Finding the pressure that gives Li2TaSbO6 (R3) a chosen mean nearest-neighbour distance

Using vdW-DF-cx in SIESTA 5.4.2, we determine the pressure at which Li2TaSbO6 (R3) attains a mean nearest-neighbour distance of 1.9471 Å, to within 0.0030 Å. We compute this quantity only at 0, 3, 6, 9 and 12 GPa.

We start at 9 GPa and obtain 1.9340 Å. The value so far is too low. Since pressure usually brings the atoms closer together, the next run uses 6 GPa, which gives 1.9474 Å. With this value inside the tolerance around the target of 1.9471 Å, the search concludes. Interpolating between the runs places a value of exactly 1.9471 Å at about 6.07 GPa.